Which pressure brings the band gap of AlB3N4 (Imm2) to 2.5 eV within 0.1 eV? Runs with r2SCAN+D3(BJ) in the unnamed plane-wave code answer this. We can only run the calculations at 0, 1, 2 and 4 GPa.

A first calculation at 0 GPa returns 3.0 eV. The first run used an end setting and gave a value that was too high. Only settings on one side remain. The next is 1 GPa, which gives 2.8 eV. The linear estimate is about 2.5 GPa. We use 2 GPa, the nearest setting, and obtain 2.7 eV. A straight line through the last two points gives about 4.0 GPa. The nearest available setting is 4 GPa. It yields 2.5 eV. That is close enough to 2.5 eV. The search stops after four runs.